Using PBEsol in the unnamed code, the minimum direct gap of Ta2O5 (C2/c) is calculated at several values of the pressure until it comes to 3.498 eV, within 0.007 eV. Possible runs are restricted to the settings 0, 3, 6 and 9 GPa.

A first calculation at 0 GPa gives 3.354 eV. First run: extreme setting, value too low. Only the settings on one side remain, so 6 GPa comes next. Result: 3.483 eV. That moved toward the target without reaching it. Going further, to 9 GPa, gives 3.501 eV. With this, the target 3.498 eV is met within the tolerance. The search is complete.